Among 12 crystals that contain gallium, one is sought whose minimum direct gap equals 1.265 eV to within 0.200 eV. Candidates are calculated one by one with HSE06 in VASP. All structures had been relaxed with LDA before these calculations. The mean atomic mass of each candidate is already known and is listed below.

\begin{tabular}{lr}
\hline
candidate & mean atomic mass (u) \\
\hline
Ga3SbP2 (P3m1) & 65.48 \\
La2GaInO6 (R-3) & 55.84 \\
GaAlP2 (P3m1) & 39.66 \\
Ga5InSbAs5 (P3m1) & 79.98 \\
Ba2GaInO4F2 (I4/mmm) & 56.12 \\
ScAlGa2Se6 (R3) & 68.52 \\
Ga2S3 (Imm2) & 47.13 \\
Sc2AlGaO6 (R3) & 28.26 \\
ScGa2PO7 (Cm) & 29.76 \\
GaN (wurtzite) & 41.87 \\
AlGaSbAs (P3m1) & 73.35 \\
Ga6Sb2As3P (Pmm2) & 76.47 \\
\hline
\end{tabular}

Among crystals that contain gallium, a higher mean atomic mass has mostly gone with a smaller minimum direct gap in earlier results. The choice of candidates follows this.

For the first candidate, GaAlP2, the calculated minimum direct gap is 2.626 eV.

The result exceeds the target. The next candidate should have a higher mean atomic mass, and Ga2S3, at 47.13 u, is chosen. It yields 2.744 eV.

The result for Ga2S3 moved away from the target, against the rule of thumb. The mean atomic mass is evidently not all that counts. The search continues. A value above the target calls for a higher mean atomic mass. The choice is Ba2GaInO4F2, whose mean atomic mass is 56.12 u, and its result is 3.313 eV.

The value for Ba2GaInO4F2 went against the rule of thumb, away from the target. This shows that the mean atomic mass does not account for everything. The search carries on. To bring the value down, a candidate with a higher mean atomic mass is taken: AlGaSbAs, at 73.35 u. The result is 1.099 eV.

This is the crystal sought. The search ends after four runs.